# Screening crystals of space group I-4m2 for a particular formation energy

Among 12 crystals of space group I-4m2, the search is for a crystal with a formation energy of -0.5339 eV/atom, allowing 0.0200 eV/atom. Each candidate's formation energy is computed in turn with PBEsol in GPAW 26.7.0. The following table gives the mean nearest-neighbour distance for every candidate, taken from earlier calculations.

\begin{tabular}{lr}
\hline
candidate & mean nearest-neighbour distance (Å) \\
\hline
GaInGeSe4 & 2.602 \\
In2AgBiSe2 & 2.672 \\
InGeBiTe4 & 2.966 \\
PbSb2Te4 & 3.027 \\
TiSnSe4 & 2.545 \\
InCuAg2 & 2.847 \\
CsAlF4 & 1.926 \\
AlGa3In4As8 & 2.516 \\
CuAg2Sn & 2.859 \\
InPbBiTe4 & 2.997 \\
GaIn2Sb3 & 2.739 \\
Al2InP3 & 2.402 \\
\hline
\end{tabular}

Among crystals of space group I-4m2, previous calculations indicate that a larger mean nearest-neighbour distance usually goes with a higher formation energy. This trend informs which candidate to examine next.

The search starts with AlGa3In4As8, which gives -0.2556 eV/atom. The last result lies above the target, which points to a crystal with a smaller mean nearest-neighbour distance. Al2InP3, at 2.402 Å, produces -0.4474 eV/atom. With the value above the target, CsAlF4 is chosen for its smaller mean nearest-neighbour distance of 1.926 Å. Its result is -3.2321 eV/atom. The search ends without a candidate to propose. Its guiding rule and the values computed so far narrow the mean nearest-neighbour distance of the desired crystal to the range from 1.926 Å to 2.402 Å, and no candidate left untried falls inside it. Of the crystals examined, Al2InP3 came closest, at -0.4474 eV/atom.